Biaxial strain in the (001) plane as a control parameter for the volume per atom of SrZrO3 (Imma)

Aim of this experiment: find the biaxial strain in the (001) plane that brings the volume per atom of SrZrO3 (Imma) to 13.943 Å³ (tolerance 0.020 Å³). Method: rigid-ion Morse, as implemented in LAMMPS. Each run must use one of the settings -2.4, -1.6, -0.8 and 0 %. Other settings are not available.

Run 1 is made at 0 %. Result: 14.100 Å³.

Known from physics: stretching a crystal usually gives it more volume. With the current value too high, the search moves to -0.8 % and obtains 13.954 Å³. With this, the target of 13.943 Å³ is met within the tolerance, and the search stops.